**Screening crystals of three elements by maximum zone-centre phonon frequency without LO shift**

Here the goal is a maximum zone-centre phonon frequency without LO shift of 481.41 cm⁻¹, to within 70.00 cm⁻¹, among 16 crystals of three elements. I did the calculations one by one with rev-vdW-DF2 in VASP.

I started from the mean atomic mass, which is known for all candidates:

| candidate | mean atomic mass (u) |
|---|---|
| PbTiO3 (P4mm) | 60.61 |
| InAuPd2 (P4/mmm) | 131.16 |
| CuPd2Sn (P4/mmm) | 98.77 |
| MgGa2Se4 (R-3m) | 68.52 |
| As2Te2Se (R-3m) | 96.80 |
| MgPb2S3 (P-3m1) | 89.15 |
| ScHO2 (Cmc2_1) | 19.49 |
| SnPbCl4 (R-3m) | 77.95 |
| MoSeS (P6_3mc) | 68.99 |
| NaPO3 (R3m) | 20.39 |
| SnSeS (P6_3mc) | 76.58 |
| MgSnS2 (P4mm) | 51.78 |
| MgGa2H8 (P-3m1) | 15.62 |
| SrMgI4 (R-3m) | 103.25 |
| SeSI4 (Cmmm) | 103.11 |
| LiBiO2 (P4mm) | 61.98 |

For crystals of three elements, earlier results show that those with a higher mean atomic mass mostly have a lower maximum zone-centre phonon frequency without LO shift, so I used that to guide the choice.

The first candidate is CuPd2Sn, and its maximum zone-centre phonon frequency without LO shift comes out as 199.41 cm⁻¹. To bring the value up, MgPb2S3 is chosen for its lower mean atomic mass (89.15 u). Result: 281.16 cm⁻¹. A linear estimate from the last two results gives a mean atomic mass of roughly 65.59 u, so I went with MgGa2Se4 (68.52 u), the closest left, and got 310.39 cm⁻¹. That is too low. The next candidate has a lower mean atomic mass. It is LiBiO2, at 61.98 u, and it gives 470.06 cm⁻¹. This is the one, and the search ends here.